The biaxial strain in the (0001) plane at which AlAgS2 (P3m1) reaches a given minimum direct gap

To find the biaxial strain in the (0001) plane at which AlAgS2 (P3m1) has a minimum direct gap of 1.83 eV (within 0.01 eV), calculations were run with WC using FLEUR. The geometries were not relaxed with the method used for the values here, but with r2SCAN. The data set contains runs for -3, -1.5, 0, +1.5 and +3 %, and for no other settings.

Starting at 0 %, the calculation gives 1.75 eV. The value is below the target, and a single run does not show the direction to take. A second run at +1.5 % gives 1.81 eV.

The direction was right, but the step was too short. The next run, at +3 %, gives 1.83 eV. The result is within the tolerance, so the search stops here.